**Screening crystals of four elements for a target maximum zone-centre phonon frequency without LO shift**

The question here is which of 12 crystals of four elements has a maximum zone-centre phonon frequency without LO shift of 392.47 cm⁻¹, to within 20.00 cm⁻¹. I calculated the maximum zone-centre phonon frequency without LO shift of the candidates one after another with r2SCAN, using the unnamed plane-wave code.

From earlier calculations, I compiled the volume per atom of all candidates, as listed below.

| candidate | structure | volume per atom (Å³) |
|---|---|---|
| YScInN3 | I4mm | 12.98 |
| Sc2TaNbO8 | P2 | 11.64 |
| Ba2TaRuO6 | Fm-3m | 13.33 |
| Ba2TiTaO6 | Fm-3m | 13.29 |
| Cd2SiGeN4 | I-4 | 12.38 |
| MgBePb2As4 | I-4 | 26.13 |
| Nb2WCN2 | P-6m2 | 10.83 |
| Sc3AlGaN5 | Cm | 10.43 |
| AlInSbN | R3m | 21.59 |
| Cu2ZnSnSe4 | I-42m | 23.11 |
| MgGeBiN | P3m1 | 21.84 |
| ZnCdTeSe | P3m1 | 28.73 |

I chose candidates using a trend seen in earlier results for crystals of four elements: those with a larger volume per atom mostly have a lower maximum zone-centre phonon frequency without LO shift. I started the search with Cu2ZnSnSe4, whose maximum zone-centre phonon frequency without LO shift came out as 227.79 cm⁻¹. The value falls short of the target. I therefore chose a candidate with a smaller volume per atom, namely AlInSbN (21.59 Å³), and obtained 681.63 cm⁻¹. A straight line through the last two results puts the target at a volume per atom of about 22.56 Å³. Of the remaining candidates, MgGeBiN comes closest, at 21.84 Å³, and it gave 647.62 cm⁻¹. The search did not yield a crystal with the target value of 392.47 cm⁻¹. From the trend in my results and the rule I followed, the volume per atom of such a crystal should lie between 21.84 Å³ and 23.11 Å³, but no candidate that I have not yet computed falls there. The closest was Cu2ZnSnSe4, with 227.79 cm⁻¹.